The task is to find a crystal with a formation energy of -0.19 eV/atom, within 0.02 eV/atom, among 9 crystals that contain indium. Each candidate is calculated separately with PBE in GPAW 26.7.0.

The candidates and their known mean atomic masses appear in the table.

| candidate | mean atomic mass (u) |
|---|---|
| Al5GaInAs7 (Cm) | 60.3 |
| Al2GaIn4BSb8 (Cm) | 98.0 |
| In3SbP2 (C222_1) | 88.0 |
| Al5InAs2P4 (Cm) | 43.6 |
| InTlBi2 (P3m1) | 184.3 |
| GaInBiAs (Pmm2) | 117.1 |
| AlIn2TlSb4 (P-4m2) | 118.5 |
| In4Sb3P (P-43m) | 106.9 |
| Li3In (Fm-3m) | 33.9 |

The choice is guided by a trend seen in earlier results for crystals that contain indium. In these, the formation energy is mostly higher where the mean atomic mass is higher. The search starts with Al2GaIn4BSb8. The result is 0.02 eV/atom. The next candidate, Al5InAs2P4, has a lower mean atomic mass of 43.6 u, since the last result was too high. It gives -0.51 eV/atom. A straight line through the last two results puts the target at a mean atomic mass of about 76.4 u. Among the remaining candidates, In3SbP2 comes nearest with 88.0 u, and it gives -0.18 eV/atom. This value is close enough to the target of -0.19 eV/atom. The search among the crystals ends here.